Effective electron mass of Ba2SrTi3O9 (Cmmm) as a function of pressure

The aim was to find the pressure that brings the effective electron mass of Ba2SrTi3O9 (Cmmm) to 0.68 mₑ, within 0.01 mₑ. I calculated it with GLLB-SC in GPAW. All calculations start from structures that I relaxed earlier with r2SCAN. My runs can be set up at 0, 5, 10 and 20 GPa and nowhere else.

The first run, at 10 GPa, gives 0.72 mₑ.

Too high, but from one run alone I could not tell which way to move. A second run at 20 GPa gives 0.68 mₑ. That is close enough to 0.68 mₑ. The search ends at 20 GPa, with 0.68 mₑ.